Question: which of 15 films that contain hafnium has an ionisation energy of 7.6 eV, within 0.2 eV? Method: HSE06@PBE in GPAW, one candidate per run. Before these calculations, each structure had been relaxed with PBE. Earlier calculations provide these values of the band gap:

| candidate | crystal structure | film | band gap (eV) |
|---|---|---|---|
| CaHfO2F2(11-20) | R3m | 3.7 Å | 5.72 |
| Hf2S3O(001) | P2_1 | 19.7 Å | 2.41 |
| HfGeO4(100) | Cmmm | 9.9 Å | 2.21 |
| SrHfCO(11-20) | R3m | 3.4 Å | 1.25 |
| Ba2HfO4(001) | I4/mmm | 20.3 Å | 4.00 |
| Y2HfO5(001) | Cmcm | 10.9 Å | 4.53 |
| HfO2(001) | rutile | 6.4 Å | 5.73 |
| HfAl2CdO6(11-20) | P-3m1 | 5.1 Å | 3.98 |
| Hf2Ge3O10(001) | – | 7 Å, Hf at the surface | 3.02 |
| HfCdO3(001) | C2/m | 21.2 Å | 3.97 |
| HfSnS4(110) | Imma | 10.4 Å | 1.88 |
| HfSiC2(11-20) | P6_3mc | 8.3 Å | 1.83 |
| ZrHfSeO3(010) | – | 10 Å, Se at the surface | 3.10 |
| HfGeTe4(110) | Cmc2_1 | 7.7 Å | 0.98 |
| Li2HfF6(11-20) | P-31m | 5.0 Å | 9.20 |

Among films that contain hafnium, those with a larger band gap mostly have a higher ionisation energy. The search uses this as a guide. Starting with CaHfO2F2(11-20) gives 7.1 eV. This is too low. A crystal with a larger band gap is next: HfO2(001), with 5.73 eV. It gives 7.7 eV. That is close enough to 7.6 eV. This crystal is the one looked for.